Using rigid-ion Morse in LAMMPS 22 Jul 2025, we search for the biaxial strain in the (001) plane at which Si2GeO6 (C2) has a density of 3.126 g/cm³, to within 0.010 g/cm³. Calculations are available only at -2, -1, 0, +1 and +2 %.

The calculation at +2 %, the starting point, gives 2.907 g/cm³. The value so far is too low. Since stretching a crystal usually lowers its density, the next run used 0 %, which gave 3.018 g/cm³. A straight line through the two most recent points meets the target near -1.9 %. The run at -2 %, the nearest possible setting, yields 3.131 g/cm³. The result meets the target of 3.126 g/cm³ within the tolerance, ending the search after three runs.

For reference, the table gives all runs in the sequence in which they were performed.

| strain (%) | density (g/cm³) |
|---|---|
| 2 | 2.907 |
| 0 | 3.018 |
| -2 | 3.131 |